This search looks for the share of Cd replaced by Hg that gives CdCN2 (R-3m) a density of 6.49 g/cm³. The tolerance is 0.10 g/cm³. Each run uses PBEsol in GPAW. The search is limited to 0, 33.3, 66.7 and 100 %. Runs cannot be made at any other setting.

First run: at 0 %, the value is 4.89 g/cm³. The first run used the setting at one end of the range. Its value was too low. Only settings on one side remain. The next run uses 66.7 %. It gives 6.46 g/cm³. That is close enough to 6.49 g/cm³. No further runs are needed.